Among 10 crystals of space group I4/mmm, we looked for a band gap of 1.623 eV, within 0.200 eV. The band gap was computed with HSE06 in VASP for one candidate at a time.

The table lists the mean atomic mass of each candidate, which was already known.

```
candidate  mean atomic mass (u)
Ca2NiN2                      33
BaO2                         56
Ca4Bi2O                      85
AlO                          21
Ca2SnO4                      38
Sr2SiO4                      38
Sr2HfSe4                     96
Ba2HfSe4                    110
Ca2HfSe4                     82
NbSi2                        50
```

The choice of candidates followed a trend from earlier results for crystals of space group I4/mmm. In these, the band gap mostly falls as the mean atomic mass rises.

We began with BaO2, which gives 3.797 eV.

The result exceeds the target. Ca4Bi2O, with its higher mean atomic mass of 85 u, gives 1.502 eV.

The result lies within the tolerance. This crystal is the one sought for a target of 1.623 eV, found after two runs.